SrMg2Bi2 (P-3m1): determination of the strain along [11-20] under uniaxial stress required for a specified uniaxial stress

This memo sets out a search for the strain along [11-20] under uniaxial stress giving SrMg2Bi2 (P-3m1) a uniaxial stress of −1.598 GPa within 0.200 GPa, using LDA calculations in SIESTA. Only the settings -2.4, -1.2, +1.2 and +2.4 % are available for calculation.

The first run, at −1.2 %, gives −0.778 GPa.

It is known that more stretching needs more tensile stress. As the present value is too high, the next run uses −2.4 %, which returns −1.571 GPa. The result is within tolerance of the target of −1.598 GPa, and the search closes here.